Question: what shear strain between [100] and [001] gives LaCd4 (I4/mmm) a mean nearest-neighbour distance of 2.9065 Å, within 0.0020 Å? The runs below use PET-OMAD-S as implemented in UPET. Available settings: 0, +1.8, +3.6 and +5.4 %. Calculations at other settings are not possible.

Starting at +1.8 %, I get 2.9104 Å. Too high so far. I probe 0 % to see which way the value moves, and obtain 2.9181 Å. That moved away from the target. The next run is on the other side, at +3.6 %, and gives 2.9028 Å. Outcome: no suitable setting. +1.8 % and +3.6 % are neighbouring settings whose results enclose 2.9065 Å, but each misses the tolerance. Best of the two is +3.6 % (2.9028 Å). By linear interpolation the target would be met at about +2.7 %.